To locate the volume per atom giving a pressure of 19.2 GPa (within 2.0 GPa) for Ta (fcc), a series of RPBE calculations was run in the unnamed plane-wave code. The grid of settings comprised 17.625, 18.391, 19.924, 20.69 and 21.456 Å³ only.

The search began at 18.391 Å³, where the value was 8.2 GPa.

Because a smaller volume means a higher pressure, and the result up to that point was too low, 17.625 Å³ was chosen next. It gave 17.9 GPa.

This agreed with the target of 19.2 GPa within the tolerance, and no more runs were needed after two runs.